Using PBEsol in SIESTA, I search for the share of S replaced by Se that gives ZnS (zinc blende) a density of 5.202 g/cm³, with a tolerance of 0.050 g/cm³. The workflow only runs at a fixed set of settings, so I can choose among 0, 25, 50, 75 and 100 % and no other values.

My first run is at 75 % and gives 4.966 g/cm³. The value is below the target. With a single run I cannot tell which direction raises it, so I try 50 % next and get 4.703 g/cm³. From the last two runs, a linear estimate gives roughly 97 %. I use 100 %, as close as the settings allow, and get 5.201 g/cm³. With that, the target is met and no further runs are needed.